Consider NaMg4Sc (F-43m). Calculations with SevenNet-0 in SevenNet are used to find the strain along [111] under uniaxial stress at which its transverse strain equals 0.8 %, to within 0.1 %. Only the settings -2.4, -1.2, +1.2 and +2.4 % are open to calculation, so the search proceeds over this list alone.

At -1.2 %, the starting point, the result is 0.4 %. At this stage the value is too low. It is known that a crystal that is stretched in one direction usually shrinks across it, and so the setting -2.4 % should bring the value closer to the target. The run gives 0.8 %. That is close enough to 0.8 % to meet the tolerance, and the search is therefore finished.